## Finding the biaxial strain in the (001) plane that gives NaMgAs (P4/nmm) the right minimum direct gap

The aim here is to find the biaxial strain in the (001) plane at which the minimum direct gap of NaMgAs (P4/nmm) reaches 2.92 eV, within 0.01 eV. Calculations with TASK in GPAW provide the answer. These calculations started from structures already relaxed with PBEsol. Runs are available at -2, -1, 0, +1 and +2 % and at no other settings.

To begin with, a run at 0 % gives 3.04 eV.
Too high, then. With just one result there is no telling which way to turn, so the search tries +2 % next and obtains 3.12 eV.
A straight line through the last two runs reaches the target at about -3.0 %. The nearest available setting is -2 %, which gives 2.93 eV.
This result is close enough to the target of 2.92 eV, and the search stops.